A search of crystals that contain tantalum for a specified formation energy

The task was to identify which of 10 crystals that contain tantalum has a formation energy of -3.0834 eV/atom within 0.0600 eV/atom. The formation energy was computed successively for individual candidates with r2SCAN in VASP 6.6.1. The following table gives the mean nearest-neighbour distance of the candidates, taken from earlier calculations.

| candidate | mean nearest-neighbour distance (Å) |
|---|---|
| TiTa2NbSi8 (Pmm2) | 2.51 |
| Ti2TaVO8 (Pmmm) | 1.97 |
| Ti2TaNbN4 (R3m) | 2.14 |
| Ta3WC2 (P-3m1) | 2.17 |
| TaRuBi (half-Heusler) | 2.72 |
| CaTaPd4P4 (C2/m) | 2.38 |
| TaFeSb (half-Heusler) | 2.56 |
| Ta6PtRh (P4/mmm) | 2.77 |
| ZrTi2TaN4 (C2/m) | 2.13 |
| HfTiTaN3 (P-3m1) | 2.18 |

Earlier results for crystals that contain tantalum show that those with a larger mean nearest-neighbour distance mostly have a higher formation energy. This trend was used to guide the choice among the candidates. For TiTa2NbSi8, the first candidate, the calculation yields -0.3540 eV/atom. As the result exceeds the target, we turned to a crystal with a smaller mean nearest-neighbour distance, namely Ti2TaVO8 (1.97 Å), which yields -3.0915 eV/atom. With the tolerance met, this crystal is identified as the one sought.